Calculations with PBE in GPAW are used to find the share of Rb replaced by K at which Rb4SeS4 (P-43m) has a lattice parameter a of 6.8231 Å, within 0.0100 Å. No settings other than 0, 25, 50, 75 and 100 % can be used for runs.

The search is started at 25 %, where 6.7586 Å is obtained. The value falls short of the target. Since the direction is not known from a single run, a second run is made at 50 %, giving 6.6934 Å. By linear estimate, the target should be reached at about 0 %. The next run is therefore made at 0 %, which gives 6.8218 Å. This lies within the tolerance of the target, and the search is stopped here.